The question was at which biaxial strain in the (010) plane the minimum direct gap of Ge2TeSe (Pmn2_1) would come to 1.05 eV, with a tolerance of 0.01 eV. Calculations with B1WC in VASP 6.6.1 were used to answer it. The crystal structures had been relaxed beforehand with r2SCAN+rVV10. Only the settings -1.2, 0, +1.2 and +2.4 % were accessible to the calculations.

The first run, at +2.4 %, gave 1.27 eV.

The first result, obtained at the end of the available range, was too high. Only one direction was left to search, and +1.2 % was tried next. It gave 1.21 eV.

The last two runs, joined by a straight line, pointed to about -2.0 %. The next run was therefore made at -1.2 %, the nearest available setting, and gave 1.05 eV.

With this result inside the tolerance, the search was complete after three runs.